## Tuning the band gap of GaInN2 (Cm) through the shear strain between [100] and [010]

At which shear strain between [100] and [010] does the band gap of GaInN2 (Cm) come to 0.368 eV, within 0.006 eV? Calculations with PBEsol in Quantum ESPRESSO 7.5 answer this. At present, the runs are limited to 0, +1.8, +3.6 and +5.4 %.

Starting at 0 % gives a value of 0.488 eV.

A first run at the edge of the range gave a value that was too high. Because settings remain on one side only, +1.8 % is tried next. It gives 0.455 eV.

Drawing a straight line through the last two results puts the target near +6.5 %. The closest setting on offer, +5.4 %, gives 0.364 eV.

Since this lies within the tolerance of the target, no further runs are needed.

The table below lists every run described above, in the order in which they were made.

```
strain (%)	band gap (eV)
0	0.488
1.8	0.455
5.4	0.364
```